Finding a crystal with a target mean nearest-neighbour distance among crystals of four elements

Out of 8 crystals of four elements, which one has a mean nearest-neighbour distance of 1.995 Å, to within 0.020 Å? I calculated the candidates one by one with PBE in VASP 6.6.1. Here is the mean atomic mass of every candidate, which is already available.

```
candidate    structure  mean atomic mass (u)
Ga6Sb3As2P        P31m                 80.37
KLiAu2S2          Amm2                 84.02
Li2MnFeO4           P2                 23.58
Al5In3As4P4         P1                 56.43
Na4GeCS6            Cm                 30.75
Ti2Al2Cu3Ag         Pm                 56.03
TiV2WSe8          C2/m                 80.45
CdCo4CuO8        F-43m                 38.55
```

Among crystals of four elements, the earlier results show a trend: a higher mean atomic mass mostly comes with a larger mean nearest-neighbour distance. This tells us where to look.

For the first calculation I took Ti2Al2Cu3Ag. The result is 2.553 Å.

That is too high, so the next candidate should have a lower mean atomic mass: Li2MnFeO4, with 23.58 u. It gives 2.001 Å.

With this result the crystal counts as a match for 1.995 Å, and no further candidates need to be checked.